Finding the uniaxial strain along x that gives PtTe2 (P-3m1) the wanted pressure

To find out at which uniaxial strain along x the pressure of PtTe2 (P-3m1) equals 0.6 GPa within 0.2 GPa, a series of PBEsol runs was made in the unnamed code. The available runs cover -1.5, -1, -0.5, +0.5, +1 and +1.5 %, and nothing in between or beyond.

At +1 %, the first result is −1.0 GPa. So far the result is too low. We know that stretching a crystal lowers the pressure in it, so the search moves to −1 %. That run gives 1.1 GPa. From the last two runs, a linear estimate gives roughly −0.52 %. The next run is at −0.5 %, the nearest available, and gives 0.5 GPa. Done: −0.5 % gives 0.5 GPa, which meets the target of 0.6 GPa. In all, the search needed three runs.